Among 12 films that contain aluminium, one with an ionisation energy of 5.82 eV (tolerance 0.03 eV) is sought. The ionisation energy is calculated candidate by candidate using PBE in Quantum ESPRESSO 7.5.

For reference, the table below lists the band gap of every candidate from previous calculations.

```
candidate           crystal structure                    film  band gap (eV)
Al3As2P(010)                     Imm2                  18.0 Å           1.01
AlGa2P2N(010)                       –   7 Å, P at the surface           1.74
GaAlN2(11-20)                    P3m1                   6.3 Å           2.17
Al4TeSeC2(11-20)                    –  7 Å, Se at the surface           0.94
Al2GaInN4(010)                     Cm                   6.5 Å           1.58
Al3Ga2As3P2(100)                 Imm2                   8.0 Å           1.23
Al2In3As2P3(11-20)                R3m                   6.2 Å           0.62
Al5As3P2(11-20)                   R3m                   4.0 Å           2.07
AlIn4As2P3(11-20)                 R3m                   8.4 Å           1.21
AlGa3Sb2As2(11-20)               P3m1                   4.2 Å           1.58
YAl2N3(10-10)                   P-3m1                  13.4 Å           0.24
Al4GaSbAs4(11-20)                 R3m                   6.2 Å           0.23
```

Among films that contain aluminium, a larger band gap has mostly gone with a higher ionisation energy in earlier results. The search uses this to pick the next candidate.

The first calculation, for Al3As2P(010), gives an ionisation energy of 5.40 eV.

This is too low, so a crystal with a larger band gap is tried next: Al3Ga2As3P2(100), whose band gap is 1.23 eV. It gives 5.35 eV.

Contrary to the rule of thumb, Al3Ga2As3P2(100) takes the value further from the target. Evidently the band gap is not the only factor. As the result is too low, the search moves to a larger band gap, choosing Al2GaInN4(010) (1.58 eV). This gives 5.60 eV.

A straight line through the last two results puts the target at a band gap of about 1.89 eV. Of the candidates left, AlGa2P2N(010) comes nearest (1.74 eV), and it gives 5.53 eV.

For AlGa2P2N(010) the result moves away from the target, which shows that the band gap does not decide everything. As the result is too low, the search moves to a larger band gap, choosing Al5As3P2(11-20) (2.07 eV). This gives 5.78 eV.

On a linear estimate, the target corresponds to a band gap near 2.12 eV. Among the remaining crystals GaAlN2(11-20) is closest, at 2.17 eV, and its result is 5.83 eV.

With this result the crystal sought has been found, and the search ends.